The transverse strain of NiPd4Pt3Si8 (Pm) depends on the strain along [100] under uniaxial stress. Target: −1.0 %, tolerance 0.1 %. Each run is an LDA calculation in VASP. The run grid is fixed at -3, -1.5, +1.5 and +3 %. Points between these settings cannot be run.

At +1.5 %, the first calculation gives −0.5 %. It is known that a crystal that is stretched in one direction usually shrinks across it. The value is too high, so +3 % is the next setting. It gives −1.0 %. The result is close enough to −1.0 %. The search ends here, after two runs.